The aim is to find the biaxial strain in the (001) plane at which the band gap of BAs (zinc blende) reaches 0.971 eV, to within 0.030 eV. Calculations with revPBE in Elk 10.4.9 are used for this. Structures come from an earlier relaxation with PBEsol. The available settings are limited to 0, +0.75, +1.5 and +2.25 %.

At +2.25 %, the first result is 0.740 eV. Because the opening run sat at an extreme of the range and fell short, the search can move in one direction only. +1.5 % is next and yields 0.888 eV. From the last two runs, a linear estimate places the target at roughly +1.08 %. The run at +0.75 %, the nearest setting, yields 1.042 eV. No available setting gives 0.971 eV within the tolerance. The neighbouring settings +0.75 % and +1.5 % bracket it, and +0.75 % is the closer, with 1.042 eV. On a straight line between them, the target is reached at about +1.10 %.